# Locating a target volume per atom among crystals that contain tin

Which of 12 crystals that contain tin has a volume per atom of 29.420 Å³, within 0.800 Å³, is determined with PBEsol in Quantum ESPRESSO, the volume per atom being calculated for one candidate at a time. Each candidate is listed below with its mean atomic mass, known in advance.

```
candidate,structure,mean atomic mass (u)
GeSn5,F222,111.0
Ti2SnP,P6_3/mmc,61.4
SiSnC2,P-4m2,42.7
ZnSnSb2,I-42d,106.9
Mn4Sn2CN,P-3m1,60.4
GeSnPb2,Pmm2,151.4
Mg2Sn2SeS3,Cm,57.6
BeCdSn2As4,I-42m,82.3
SnO2,I4/mmm,50.2
TiGe2SnO6,P4/mmm,40.8
Sn5Te4Se,R-3m,118.3
Nb3Sn,P6_3/mmc,99.4
```

Earlier results for crystals that contain tin indicate that a higher mean atomic mass mostly comes with a larger volume per atom, and the candidates are chosen with this in mind.

GeSnPb2 is calculated first and yields 34.858 Å³.

The result exceeds the target, and a candidate with a lower mean atomic mass is therefore chosen, namely Sn5Te4Se (118.3 u). It yields 29.933 Å³.

The target is met by this crystal, so no further candidates are examined.